Searching crystals that contain silicon for a target density

Goal of this workflow: among 9 crystals that contain silicon, find one whose density is within 0.30 g/cm³ of 8.09 g/cm³. The candidates are calculated one at a time in GPAW 26.7.0 at the r2SCAN level. Each candidate's mean atomic mass is available from the outset and is listed below.

<table>
<tr><th>candidate</th><th>structure</th><th>mean atomic mass (u)</th></tr>
<tr><td>ZrSi3Ge3C</td><td>R3m</td><td>51</td></tr>
<tr><td>ZrTiSi2Ge2</td><td>C2</td><td>57</td></tr>
<tr><td>Si2GeC5</td><td>Cm</td><td>24</td></tr>
<tr><td>CoNiPtSi3</td><td>Pmm2</td><td>66</td></tr>
<tr><td>TaRuSi</td><td>Ima2</td><td>103</td></tr>
<tr><td>OsSi</td><td>P2_13</td><td>109</td></tr>
<tr><td>RuSiO4</td><td>Cmmm</td><td>32</td></tr>
<tr><td>Si2Pb</td><td>P3m1</td><td>88</td></tr>
<tr><td>SiPbO4</td><td>I4_1md</td><td>50</td></tr>
</table>

Earlier results for crystals that contain silicon show that those with a higher mean atomic mass mostly have a higher density. This guides which candidate to try next.

We start with OsSi, which gives 13.44 g/cm³.

Too high, so we pick a candidate with a lower mean atomic mass. ZrTiSi2Ge2 has 57 u and gives 5.83 g/cm³.

A linear estimate from the last two results points to a mean atomic mass of roughly 72 u. We take CoNiPtSi3, at 66 u the nearest one left, and obtain 8.08 g/cm³.

Since the value is within the tolerance, this is the crystal the search was meant to find.